**Finding a target minimum direct gap among crystals that contain gallium**

Goal: a minimum direct gap of 0.5 eV, within 0.1 eV. Candidates: 13 crystals that contain gallium. Method: AM05 in Quantum ESPRESSO 7.5, one candidate per run. The structures used here come from an earlier relaxation with r2SCAN.

The mean atomic mass is already known for each candidate. The table lists it.

| candidate | mean atomic mass (u) |
|---|---|
| YSc2Ga2N5 (R3m) | 38.83 |
| HfGa4Si2GeO14 (Cm) | 36.83 |
| Sc2Ga2InN5 (R3m) | 41.42 |
| Al3Ga2As3P2 (R3m) | 50.71 |
| Na3GaF6 (Fm-3m) | 25.27 |
| Sc2AlGa2N5 (R3m) | 32.64 |
| AlGa2N3 (R3) | 34.74 |
| AlGa2N3 (Immm) | 34.74 |
| Y3Al3Ga2N8 (Pm) | 37.45 |
| Al3GaInP5 (R3m) | 42.04 |
| GaInS3 (R32) | 56.14 |
| Sc2GaInO6 (R3) | 37.04 |
| GaBP2 (P-4m2) | 35.62 |

Earlier results for crystals that contain gallium give a useful rule. A higher mean atomic mass mostly comes with a smaller minimum direct gap. So the mean atomic mass guides the choice.

The search begins with HfGa4Si2GeO14, which gives 2.9 eV.

Since the result is too high, we choose a crystal with a higher mean atomic mass. This is GaInS3, at 56.14 u. Its result is 0.5 eV.

This is the crystal we wanted. It took two runs.